I search for the biaxial strain in the (10-10) plane at which the volume per atom of SiC (P3m1) comes to 9.90 Å³, accepting a deviation of 0.05 Å³. Each run is a PBEsol calculation in GPAW. I can only carry out calculations at -3, -1.5, 0, +1.5 and +3 % and at no other setting.

My first calculation is at 0 %, and the result is 10.39 Å³. The result is too high. I know that stretching a crystal usually gives it more volume, so the next setting is −3 %. It gives 9.89 Å³. With this I have met the target of 9.90 Å³ after two runs. If I interpolate between the runs, the value 9.90 Å³ falls at about −2.94 %.